Here we search for the strain along [0001] under uniaxial stress that brings the mean nearest-neighbour distance of AlGaPN (P3m1) to 2.0598 Å within 0.0008 Å, using LDA in CP2K. Keep in mind that runs are possible only at 0, +1, +2 and +3 %.

At 0 %, the starting point, the result is 2.0489 Å.

The current value is too low, and since stretching a crystal usually moves its atoms apart, we choose +1 % for the next run. It yields 2.0538 Å.

Fitting a straight line through the last two results gives about +2.2 %. The next run is at +2 %, as close as we can get, and it gives 2.0597 Å.

That is within the tolerance, and the search ends here.